We had 11 crystals that contain indium and wanted one with a Young's modulus of 71 GPa, give or take 2 GPa. Each candidate took its own PET-MAD-S 1.6+D3(BJ) calculation in UPET, one after the other. Here is the volume per atom for each candidate, as known from earlier calculations.

```
candidate	volume per atom (Å³)
Ga2In4Se5S (Cm)	27.0
In4SbAs3 (P-43m)	29.5
Ga7InSb8 (P3m1)	29.2
Al3InSbAsP2 (Pmm2)	24.1
Al2GaIn2Sb5 (Imm2)	30.9
ScInS2 (R-3m)	22.4
Ga2InSb3 (Cm)	30.4
InSb3Te4Se2 (Pm)	30.4
ScInN2 (R3m)	14.9
GaInHgTe4 (Ama2)	33.5
In2SeS (P6_3mc)	27.8
```

Among crystals that contain indium, earlier results showed a larger volume per atom mostly going with a lower Young's modulus, and that guided which candidate we picked.

First up was Ga2InSb3. Its Young's modulus was 67 GPa. Since the result was below the target, we moved to a smaller volume per atom and took Ga7InSb8 (29.2 Å³), which gave 72 GPa. So this crystal was the one, and the search ended.